At which pressure does the lattice parameter c of LiV4BiO12 (P-1) come to 6.95 Å? The answer is found by calculations with PBEsol in VASP 6.6.1. A deviation of up to 0.01 Å is accepted. Runs are possible only at the following settings: 0, 2.5, 5, 7.5 and 10 GPa.

Run one uses 0 GPa. It yields 7.09 Å. The value so far is too high. Since pressure usually shortens the lattice parameters, the next setting is taken from the side this points to. That setting is 2.5 GPa. It gives 7.05 Å. The value approached the target but did not reach it. The setting is moved further, to 7.5 GPa. There the value is 6.98 Å. A linear estimate from the last two runs puts the target near 9.6 GPa. The closest setting that can be used is 10 GPa. It gives 6.95 Å. The target of 6.95 Å is reached within the tolerance. The search stops after four runs.

The following table summarizes every run. Rows follow the order in which the runs were made.

| pressure (GPa) | c (Å) |
|---|---|
| 0 | 7.09 |
| 2.5 | 7.05 |
| 7.5 | 6.98 |
| 10 | 6.95 |